This entry records a search among 10 crystals of three elements for a mean nearest-neighbour distance of 2.591 Å, within 0.020 Å. I run rSCAN in GPAW for one candidate at a time.

Each candidate is listed with its mean atomic mass, known beforehand.

| candidate | structure | mean atomic mass (u) |
|---|---|---|
| ZrSeO | half-Heusler | 62.1 |
| TaIrGe | half-Heusler | 148.6 |
| InBN2 | R3m | 38.4 |
| LiScF4 | R-3m | 21.3 |
| CuBSe2 | I-42d | 58.1 |
| AlSbAs2 | P3m1 | 74.6 |
| V2GeC | R3m | 46.6 |
| ScPdSb | half-Heusler | 91.0 |
| TiSeO | half-Heusler | 47.6 |
| HfSeO | half-Heusler | 91.2 |

In earlier results for crystals of three elements, the mean atomic mass and the mean nearest-neighbour distance mostly rise together, with a higher mean atomic mass usually meaning a larger mean nearest-neighbour distance. This guides my choice.

The first candidate is CuBSe2, and its mean nearest-neighbour distance comes out as 2.162 Å.

The result is too low. Next is HfSeO, whose mean atomic mass is higher at 91.2 u, and it gives 2.563 Å.

Too low, so I move to a higher mean atomic mass and pick TaIrGe (148.6 u). The result is 2.589 Å.

That matches the target of 2.591 Å, so the search ends here after three runs.